This page records a search among 11 crystals of space group Amm2 that contain phosphorus for a mean nearest-neighbour distance of 2.57 Å, with a tolerance of 0.03 Å. Each candidate is calculated in turn with LDA in SIESTA 5.4.2. We already have the mean atomic mass for all the candidates. It is given in the table below.

| candidate | mean atomic mass (u) |
|---|---|
| Al4AsP3 | 34.5 |
| MoPN3 | 33.8 |
| In2W2GeP | 116.8 |
| PdB3P3 | 33.1 |
| SiPN3 | 20.2 |
| TaRe2Mo2P5 | 90.0 |
| Al4As3P | 45.5 |
| AlIn3SbP3 | 73.3 |
| Ga2In2SbP3 | 73.0 |
| In2W2SiP | 109.4 |
| In2W2PC | 106.7 |

Earlier results for crystals of space group Amm2 that contain phosphorus show that those with a higher mean atomic mass mostly have a larger mean nearest-neighbour distance, which guides the choice.

1. Starting with MoPN3, the result is 1.71 Å.
2. The result is too low. Choosing a higher mean atomic mass, we take In2W2SiP, whose mean atomic mass is 109.4 u, and get 2.56 Å.

This is the crystal in question, found after two runs.